The aim is to find which of 11 crystals that contain tellurium has a bulk modulus of 76 GPa, within 1 GPa. The bulk modulus is calculated for one candidate at a time with Stillinger-Weber in LAMMPS. Values of the volume per atom from earlier calculations are available for the candidates and are summarised below.

| candidate | volume per atom (Å³) |
|---|---|
| ZnHg3Te4 (Cm) | 32.287 |
| ZnCd4Te5 (Cm) | 32.779 |
| Cd2Hg3Te2Se3 (R3m) | 30.241 |
| Cd4Te2SeS (R3m) | 29.931 |
| Hg4TeS3 (I-42m) | 27.039 |
| ZnCd4Te4Se (I-4m2) | 31.493 |
| Zn4CdTe4S (Imm2) | 27.540 |
| Zn2Hg3Te5 (Imm2) | 31.444 |
| Cd6Te2SeS3 (P3m1) | 28.105 |
| Zn4TeSe2S (P-42m) | 23.561 |
| Zn2Cd4Te4SeS (C2) | 29.355 |

For crystals that contain tellurium, earlier results indicate that the bulk modulus is mostly lower when the volume per atom is larger. This rule guided the next choice.

The first candidate is ZnCd4Te4Se, with a bulk modulus of 47 GPa.

Since the value is too low, the next candidate should have a smaller volume per atom. Hg4TeS3 (27.039 Å³) is chosen and gives 61 GPa.

The value is below the target, and Zn4TeSe2S, with a smaller volume per atom of 23.561 Å³, is tried next. It gives 76 GPa.

This crystal is therefore the one that was looked for.